For Y (fcc), we search for the thickness of a film with (001) faces that yields a density of states near the Fermi level of 1.992 states/eV per atom, allowing a deviation of 0.040 states/eV per atom. Each trial is a calculation with PBEsol in Quantum ESPRESSO. The calculations, however, can only be carried out at 5, 7.5, 9.9 and 12.4 Å, and at no other settings.

We begin at 7.5 Å, where the calculation yields 2.445 states/eV per atom. This is too high, and a single run does not tell us which way to move, so a second run is made at 5 Å. It gives 2.817 states/eV per atom.

That step was in the wrong direction, and a run on the other side, at 12.4 Å, yields 1.968 states/eV per atom. That is within the tolerance around the target of 1.992 states/eV per atom, which brings the search to an end.